### MnAlInNi (P4/mmm): biaxial strain in the (001) plane required for a target maximum atomic spin moment

Calculations with r2SCAN in VASP determine at which biaxial strain in the (001) plane the maximum atomic spin moment of MnAlInNi (P4/mmm) reaches 3.371 μB within 0.004 μB. Before the calculations, each structure was relaxed with PBE. Runs exist for 0, +1, +2 and +3 % and for no other setting.

At +3 %, the first run yields 3.454 μB. The value from the first run, made at an extreme setting, exceeds the target. The search therefore moves to the settings on one side, starting with +2 %, which gives 3.426 μB. A straight line through the last two runs reaches the target at about 0.0 %. The nearest available setting, 0 %, gives 3.370 μB. This meets the target within tolerance, which ends the search.